We require the pressure that brings the volume per atom of PdPt3Si2Ge2 (Pm) to 14.843 Å³ (tolerance 0.030 Å³). Runs were made with GPAW 26.7.0 at the LDA level. Only the settings 0, 2, 4 and 8 GPa are available for calculation.

We began at 0 GPa, which gives 15.176 Å³. It is known that pressure lowers the volume per atom. As the present value is too high, the next run uses 4 GPa, which returns 14.861 Å³. That is close enough to the target, and the search stops at this point.